## Screening bismuth-doped crystals for a target change in volume per atom

The aim is to find which of 10 bismuth-doped crystals has a change in volume per atom of 2.94 %, within 0.09 %. The change in volume per atom is calculated for one candidate at a time with LDA in CP2K.

Earlier calculations give the distance to the site's neighbours for every candidate, as shown in the following table.

| candidate | crystal structure | defect | mean distance to neighbours (Å) |
|---|---|---|---|
| GeSiC2 | P-4m2 | Bi-doped, cell of 32 atoms | 2.154 |
| TiSnSe4 | P2/m | Bi-doped, cell of 24 atoms | 2.837 |
| Si2Ge3Sn | I-4m2 | Bi-doped, cell of 30 atoms | 2.676 |
| Zn2TeSe | R3m | Bi-doped, cell of 28 atoms | 2.610 |
| Si | Cmcm | Bi-doped, cell of 60 atoms | 2.633 |
| SnTe | rock salt | Bi-doped, cell of 32 atoms | 3.081 |
| Si9Ge | R3m | Bi-doped, cell of 40 atoms | 2.594 |
| Pb2SeS | R-3m | Bi-doped, cell of 28 atoms | 2.899 |
| Si5C3 | Pm | Bi-doped, cell of 32 atoms | 2.223 |
| Si3Ge2Sn | P3m1 | Bi-doped, +1% biaxial strain in the (0001) plane, cell of 24 atoms | 2.663 |

The candidates are bismuth-doped crystals. For such bismuth-doped crystals, earlier results link a larger distance to the site's neighbours with a smaller change in volume per atom in most cases. The choice relies on this link.

For the first candidate, Bi-doped Si5C3, the change in volume per atom comes out as 2.36 %.

To bring the value up, Bi-doped GeSiC2 is calculated next, with a smaller distance to the site's neighbours of 2.154 Å. It yields 2.95 %.

This crystal is the one that was looked for, and the search ends here.